# Picking out a crystal with the right ionisation energy from films that contain oxygen

We have 11 films that contain oxygen, and we want to find one with an ionisation energy of 5.062 eV, within 0.080 eV. The ionisation energy is calculated with PBEsol in VASP, one candidate at a time. Earlier calculations give us the mean nearest-neighbour distance of every candidate. These values are collected in the following table.

```json
[
  {"candidate": "HfO2(100)", "crystal structure": "–", "film": "9 Å, Hf at the surface", "mean nearest-neighbour distance (Å)": 2.04},
  {"candidate": "ZrTiO4(100)", "crystal structure": "C2/m", "film": "15.2 Å", "mean nearest-neighbour distance (Å)": 1.96},
  {"candidate": "TaNbO5(010)", "crystal structure": "P2_1/m", "film": "9.6 Å", "mean nearest-neighbour distance (Å)": 1.88},
  {"candidate": "TaInO4(001)", "crystal structure": "–", "film": "8 Å, O at the surface", "mean nearest-neighbour distance (Å)": 1.94},
  {"candidate": "MgCdO2(10-10)", "crystal structure": "R-3m", "film": "3.6 Å", "mean nearest-neighbour distance (Å)": 2.09},
  {"candidate": "Ca2Mg10Zn3O15(100)", "crystal structure": "–", "film": "13 Å, Ca at the surface", "mean nearest-neighbour distance (Å)": 2.05},
  {"candidate": "Si2N2O(110)", "crystal structure": "Cmc2_1", "film": "18.8 Å", "mean nearest-neighbour distance (Å)": 1.66},
  {"candidate": "Zr3Hf2O10(110)", "crystal structure": "–", "film": "7 Å, Hf at the surface", "mean nearest-neighbour distance (Å)": 1.98},
  {"candidate": "La2SO2(11-20)", "crystal structure": "P-3m1", "film": "4.0 Å", "mean nearest-neighbour distance (Å)": 2.33},
  {"candidate": "Ag2CO3(001)", "crystal structure": "P2_1/m", "film": "4.9 Å", "mean nearest-neighbour distance (Å)": 1.55},
  {"candidate": "C5S2O8(0001)", "crystal structure": "–", "film": "8 Å, S at the surface", "mean nearest-neighbour distance (Å)": 1.41}
]
```

Earlier calculations on films that contain oxygen show a trend that guides our choice: crystals of this kind with a larger mean nearest-neighbour distance mostly have a lower ionisation energy.

First we take ZrTiO4(100), for which the ionisation energy is 6.036 eV. To bring the value down, a crystal with a larger mean nearest-neighbour distance is needed. MgCdO2(10-10), with a mean nearest-neighbour distance of 2.09 Å, gives 4.987 eV. We can stop here: this crystal meets the target of 5.062 eV.